At what pressure does the lattice parameter c of CsNaPb2Br6 (P4/mmm) reach 11.4410 Å, within 0.0200 Å? Calculations with PBEsol in Quantum ESPRESSO answer the question. Runs were possible at a fixed set of values, namely 0, 1, 2 and 3 GPa.

At 0 GPa, the first calculation yields 11.7216 Å. The value stands too high at this point. Because pressure usually shortens the lattice parameters, the right move is clear. The search goes to 2 GPa. There it finds 11.4439 Å. It lies within the tolerance of the target. No further run is needed.